## Finding the biaxial strain in the (10-10) plane at which AlGaCu2O4 (P-3m1) reached a chosen maximum zone-centre phonon frequency without LO shift

The task was to find the biaxial strain in the (10-10) plane that brought the maximum zone-centre phonon frequency without LO shift of AlGaCu2O4 (P-3m1) to 737 cm⁻¹, within 2 cm⁻¹. Each run was a PBEsol calculation done in the unnamed code. We could only run calculations at 0, +1.2, +2.4 and +3.6 %, so we limited the search to these settings.

Our first run was at 0 %. It gave 774 cm⁻¹. We had started at one end of the range, and the result there was already too high. Because no setting lay further out on that side, the search could only continue in the other direction. The next run used +1.2 % and returned 753 cm⁻¹.

The last two runs defined a straight line, which met the target at about +2.1 %. We chose +2.4 % as the nearest setting, and it gave 738 cm⁻¹. This was within the tolerance, so the search stopped here.

The table below lists all the runs described above, in the order in which they were made.

| strain (%) | max. phonon at Γ, no LO shift (cm⁻¹) |
|---|---|
| 0 | 774 |
| 1.2 | 753 |
| 2.4 | 738 |